Ba2TiSnO6 (P4/mmm): finding the strain along [100] under uniaxial stress that gives the wanted band gap

We want the strain along [100] under uniaxial stress that brings the band gap of Ba2TiSnO6 (P4/mmm) to 2.206 eV, give or take 0.010 eV. Calculations with PBEsol, run in GPAW 26.7.0, are used to find it. Runs can only be done at 0, +1, +2 and +3 %. Nothing in between is available.

First run at 0 %: 2.428 eV. As the opening run used the end-most setting and the result was too high, the search can only go one way from here. +2 % gave 2.286 eV.

The last two runs, joined by a straight line, point to roughly +3.1 %. Running at +3 %, the nearest available, gives 2.211 eV. Inside the tolerance, so no further runs are needed. Three runs in all.